**Finding the biaxial strain in the (010) plane that gives TiSi (Cmmm) a chosen in-plane stress**

The task is to find the biaxial strain in the (010) plane at which the in-plane stress of TiSi (Cmmm) reaches -1.165 GPa, within 0.200 GPa. We answer this with PBEsol calculations in Quantum ESPRESSO. Runs are limited to -1, -0.5, +0.5 and +1 %, and no other setting can be chosen.

At -1 %, the first calculation gives -2.103 GPa. So far the result is too low, and more stretching needs more tensile stress. The search therefore moves to +0.5 %, on the side that corrects this, and obtains 1.179 GPa.

A straight line through the last two runs reaches the target at about -0.57 %. The nearest setting available is -0.5 %, which gives -1.112 GPa. The run at -0.5 % gives -1.112 GPa and so meets the target of -1.165 GPa. In total we needed three runs.